## Selecting one of the crystals that contain nitrogen by effective electron mass

This section records a search among 10 crystals that contain nitrogen for one with an effective electron mass of 1.20 mₑ, within 0.04 mₑ. Each candidate was calculated in turn with PBE in ABINIT.

Values of the minimum direct gap from earlier calculations are available for all candidates. They are listed here.

| candidate | minimum direct gap (eV) |
|---|---|
| YScAlN3 (P3m1) | 1.53 |
| ScAl5N6 (R3) | 3.85 |
| Ga6P5N (C222) | 0.76 |
| SrMgZnN2 (P2/c) | 1.06 |
| MgGeN2 (Pna2_1) | 2.63 |
| YBe2N2Cl (P-6m2) | 1.65 |
| Y3Sc4GaN8 (Pm) | 0.39 |
| Sc5In3N8 (Pmm2) | 1.01 |
| AlBN2 (P-4m2) | 3.08 |
| HfNF (half-Heusler) | 4.13 |

For crystals that contain nitrogen, earlier results indicate that a larger minimum direct gap mostly goes with a larger effective electron mass, and I chose the candidates with this in mind.

My first calculation was for ScAl5N6. The result is 0.31 mₑ. The result lies below the target, so the next candidate was HfNF, with a larger minimum direct gap of 4.13 eV. Its result is 1.18 mₑ. This crystal meets the target of 1.20 mₑ, and I ended the search here.